The aim is to find the pressure at which the band gap of Mg4GaCuO6 (P2/m) reaches 2.17 eV, within 0.01 eV. Calculations with HSE06 in VASP are used. The calculations use structures relaxed with PBEsol. Only the settings 0, 2, 4 and 8 GPa are accessible to the calculations.

A first run at 0 GPa gives 2.12 eV. With the value of the first run too low at the extreme setting, the search can proceed in one direction only. It continues with 2 GPa, giving 2.14 eV.

A straight line through the last two runs reaches the target at about 5.0 GPa. The nearest available setting, 4 GPa, gives 2.17 eV. With the target of 2.17 eV met within tolerance, no further run is needed. The search took three runs.